## Locating the strain along [001] under uniaxial stress that sets the uniaxial stress of Cd3Pd (Cu3Au type)

Calculations with PBEsol in VASP 6.6.1 were used to find the strain along [001] under uniaxial stress at which Cd3Pd (Cu3Au type) has a uniaxial stress of 1.35 GPa, within 0.10 GPa. Runs can be performed at -3, -1.5, +1.5 and +3 %, and at no other setting.

The first run, at +1.5 %, gave 0.45 GPa. So far the result is too low. It is known that more stretching needs more tensile stress. The search therefore moves to +3 %. There the value is 1.33 GPa. This lies within the tolerance of the target value. No further runs are needed.